For Mg2ZnC3N6 (C2/m), the electronic permittivity is to be brought to 3.95, within 0.02, by choice of pressure. Each run is a calculation with PBEsol in the unnamed code. The set of settings for which results can be obtained is limited to 0, 4, 8 and 16 GPa.

A first calculation at 0 GPa returns 3.90.
The first run, made at the end of the available range, gave too low a value. This leaves the settings on one side only. Of these, 4 GPa is next, and it yields 3.94.
The deviation from the target 3.95 is within the tolerance. The search ends here.